## Notes on share of B replaced by Ga and the target lattice parameter a of AlB3N4 (Amm2)

Target: a lattice parameter a of 3.0020 Å for AlB3N4 (Amm2), within 0.0200 Å. To get there, the share of B replaced by Ga is changed and each run is calculated in UPET with PET-MAD-S 1.6+D3(BJ). We can set up runs at 0, 33.3, 66.7 and 100 % and at no other setting.

Starting at 100 %, the calculation gives 3.1490 Å.

With the first run at the end of the range and the result too high, the search can only go one way. 66.7 % comes next and gives 3.0084 Å. This meets the target of 3.0020 Å. Search ends.